### Finding the share of Cl replaced by Br that gives Cs2SnI3Cl3 (Fmm2) a chosen lattice parameter a

The task is to find the share of Cl replaced by Br at which the lattice parameter a of Cs2SnI3Cl3 (Fmm2) reaches 11.5720 Å, within 0.0100 Å. Calculations with PBE in the unnamed code answer it. Only 0, 33.3, 66.7 and 100 % can be used. Other settings are not available for runs.

The search starts at 0 %. The result is 11.3699 Å.

Run one sat at the edge of the available settings. It came out too low. The remaining candidates all lie on one side. Next is 33.3 %. Its value is 11.4623 Å.

The last two runs suggest, on a straight line, a setting of about 73 %. The nearest available one is 66.7 %. At 66.7 %, the value is 11.5396 Å.

The value moved toward the target but stopped short. So the next run goes further, to 100 %. The result is 11.6085 Å.

The target, 11.5720 Å, sits between two neighbouring settings. These are 66.7 % and 100 %. Each result is outside the tolerance. 66.7 % gives the nearer value, 11.5396 Å. Interpolating between them gives roughly 82 %.